This entry seeks the biaxial strain in the (0001) plane at which Zr3HfSe8 (P-3m1) has a volume per atom of 24.83 Å³. A deviation of 0.03 Å³ is accepted. The runs use MACE-MPA-0+D3(BJ) in MACE. The permitted settings are 0, +0.5, +1 and +1.5 %. Runs at other settings are not possible.

The first run, at 0 %, gives 24.40 Å³.

The value so far is too low. It is known that stretching a crystal usually gives it more volume. The next setting is chosen on the side this points to. That setting is +0.5 %. It gives 24.62 Å³.

Drawing a straight line through the last two results gives about +0.98 %. The closest setting available is +1 %. It yields 24.84 Å³.

The result matches the target of 24.83 Å³ within the tolerance. The search stops after three runs.